Using MACE-MPA-0 in MACE 0.3.16, we go through 14 crystals with the spinel structure one by one, looking for a transverse speed of sound of 2.865 km/s within 0.200 km/s.

The table below lists the mean nearest-neighbour distance for each candidate, taken from earlier calculations.

| candidate | mean nearest-neighbour distance (Å) |
|---|---|
| PdRh2O4 | 2.0777 |
| Co2CuTe4 | 2.5583 |
| La2CdS4 | 2.7179 |
| Lu2ZnS4 | 2.4777 |
| Ge2SiN4 | 1.8630 |
| Ga2CuO4 | 2.0015 |
| Al2CuO4 | 1.9365 |
| V2ZnSe4 | 2.4893 |
| MnGa2O4 | 2.0397 |
| SiSn2N4 | 1.9307 |
| Lu2HgS4 | 2.6376 |
| HfZn2O4 | 2.0271 |
| Mg2SiO4 | 1.8012 |
| Lu2CdS4 | 2.6138 |

Past results for crystals with the spinel structure point the way: a larger mean nearest-neighbour distance has mostly come with a lower transverse speed of sound, and the choice follows from that.

The search begins with HfZn2O4. Its transverse speed of sound is 2.491 km/s.

Below the target. Al2CuO4 has a smaller mean nearest-neighbour distance, 1.9365 Å, and gives 3.965 km/s.

From a straight line through the last two results, the target lies at a mean nearest-neighbour distance of about 2.0041 Å. The best match left is Ga2CuO4, with 2.0015 Å, and it gives 2.906 km/s.

This crystal meets the requirement, which finishes the search after three runs.